This search covers 12 films that contain cadmium. The goal is an ionisation energy of 5.843 eV, within 0.040 eV. Each candidate is calculated in turn with PBE in GPAW 26.7.0. Earlier calculations give the band gap for every candidate. They are listed here.

```
candidate,crystal structure,film,band gap (eV)
Cd6Te5Se(10-10),P31m,13.9 Å,1.2
CdHgSeS(11-20),P3m1,8.6 Å,1.2
MgCd2Se3(10-10),P6_3mc,3.8 Å,2.0
ZnCd2TeSe2(11-20),P3m1,4.4 Å,2.0
Cd3TeSeS(11-20),P3m1,4.4 Å,2.0
BaCdSbF(100),P4/nmm,7.0 Å,0.5
Cs2CdF4(001),I4/mmm,22.3 Å,4.0
Zn2CdSe3(11-20),P3m1,4.2 Å,2.2
Tl2CdSnTe4(100),I-42m,13.0 Å,0.8
MnCdTe2(100),Pmn2_1,6.9 Å,0.5
Cd6TeSe2S3(10-10),P31m,19.5 Å,1.0
Cd2HgSeS2(11-20),P3m1,6.4 Å,1.3
```

For films that contain cadmium, earlier data link band gap and ionisation energy. A larger band gap mostly comes with a higher ionisation energy. The search follows this link.

The search starts with Tl2CdSnTe4(100). The result is 5.329 eV. The last result is too low. A larger band gap should help, so Cd2HgSeS2(11-20) (1.3 eV) is calculated. It gives 5.721 eV. This is too low. So a crystal with a larger band gap is next: MgCd2Se3(10-10), with 2.0 eV. It gives 5.728 eV. The result is below the target. The next candidate should have a larger band gap. That is Zn2CdSe3(11-20), at 2.2 eV, which gives 5.834 eV. This crystal reaches 5.843 eV within the tolerance. The search stops here.